Target: a volume per atom of 14.75 Å³ for La2CuO4 (I4/mmm), within 0.03 Å³, set by biaxial strain in the (100) plane. Runs use MACE-MPA-0 in MACE. Calculations are available only at -0.8, 0, +0.8 and +1.6 %.

At -0.8 %, the first result is 14.54 Å³. So far the value is too low, and stretching a crystal usually gives it more volume. This points to +0.8 %, which gives 14.81 Å³. With the target between the results at -0.8 % and +0.8 %, the next run at 0 % gives 14.67 Å³. The search ends without a match. Settings 0 % and +0.8 % are neighbours whose results bracket 14.75 Å³, yet both fall outside the tolerance. Closest is +0.8 %, at 14.81 Å³, and a straight line between the two results meets the target near +0.46 %.